**The pressure required for a target minimum direct gap of LuAl2BiO6 (Fm-3m)**

Calculations with PBEsol in VASP are used to find the pressure that brings the minimum direct gap of LuAl2BiO6 (Fm-3m) to 2.60 eV, within 0.01 eV. Calculations are available only at the following settings: 0, 3, 6 and 9 GPa.

The first run, at 9 GPa, gives 2.65 eV. A value that is too high at an extreme setting leaves one direction open. The search moves to 3 GPa, which gives 2.54 eV.

By a linear estimate, the target lies at about 6.3 GPa. The next run uses the nearest available setting, 6 GPa, and gives 2.60 eV. With this value inside the tolerance, the search is complete after three runs.

The complete sequence of runs is summarised below.

| pressure (GPa) | minimum direct gap (eV) |
|---|---|
| 9 | 2.65 |
| 3 | 2.54 |
| 6 | 2.60 |